Tuning the volume per atom of In3CuAg2Au9 (P3m1) by varying the pressure

I wanted to know at which pressure the volume per atom of In3CuAg2Au9 (P3m1) would come to 19.28 Å³, within 0.07 Å³. This was worked out with PBE calculations in VASP. For this question, the available settings were 0, 2, 4, 6 and 8 GPa, and each run used one of these values.

The first run, at 0 GPa, gave 20.75 Å³. At this point the value was too high. From physics, pressure lowers the volume per atom. Following this, 2 GPa was run next and gave 20.31 Å³. A straight line through the last two runs reached the target at about 6.7 GPa. The nearest available setting was 6 GPa, which gave 19.59 Å³. From a straight line through the two most recent runs, the target lay at about 7.7 GPa. The next run was made at 8 GPa, the nearest available setting, and gave 19.29 Å³. This was within the tolerance of the target, so the search ended.

The following table summarises the runs described above in the order in which they were performed.

| pressure (GPa) | volume per atom (Å³) |
|---|---|
| 0 | 20.75 |
| 2 | 20.31 |
| 6 | 19.59 |
| 8 | 19.29 |